The strain along [0001] under uniaxial stress is varied until the calculated volume per atom of CsBrF6 (R-3) comes within 0.01 Å³ of 18.05 Å³. All runs use PBEsol in Quantum ESPRESSO. The admissible settings for a run are limited to -2.25, -1.5, -0.75 and 0 %.

A first calculation at 0 % gives a value of 18.27 Å³. At this stage the result was too high. It is known that stretching a crystal usually gives it more volume. Accordingly, the search moved to -1.5 %, where the calculated value was 18.15 Å³. A straight line through the last two runs reaches the target at about -2.75 %. The nearest available setting, -2.25 %, gives 18.05 Å³. As this is within the tolerance of the target value, no further runs were made. The search required three runs.